Calculations with PBEsol in the unnamed code, one candidate at a time, are used to find which of 9 crystals of space group P-3m1 has a refractive index of 2.185, allowing 0.050. What earlier calculations tell us about the band gap of the candidates is summarised in this table.

| candidate | band gap (eV) |
|---|---|
| Ba2Ti3PbO9 | 1.80 |
| Cs2LiGaF6 | 6.42 |
| Ca2CdO3 | 2.44 |
| Ba3TiSn2O9 | 2.69 |
| SrCd2F6 | 3.64 |
| Y2Se3 | 1.02 |
| Cs2PdC2 | 1.62 |
| Y2InN3 | 1.24 |
| K2Al2Sb2O7 | 3.41 |

Earlier results for crystals of space group P-3m1 offer a useful guide: among them, a larger band gap mostly goes with a lower refractive index. That pattern shapes the choice of which candidate to try. For K2Al2Sb2O7, the first crystal tried, the result is 1.790. That is too low, so the next candidate should have a smaller band gap: Ba2Ti3PbO9, with 1.80 eV. It gives 2.701. A linear estimate places the target at a band gap of around 2.71 eV, so the next candidate is Ba3TiSn2O9, whose band gap is 2.69 eV. It gives 2.272. After three runs, the search ends without a match. Judging by the results gathered so far and the rule that steered the search, the crystal we are looking for should have its band gap somewhere between 2.69 eV and 3.41 eV, yet none of the candidates still untried falls in that window. The nearest result came from Ba3TiSn2O9, at 2.272.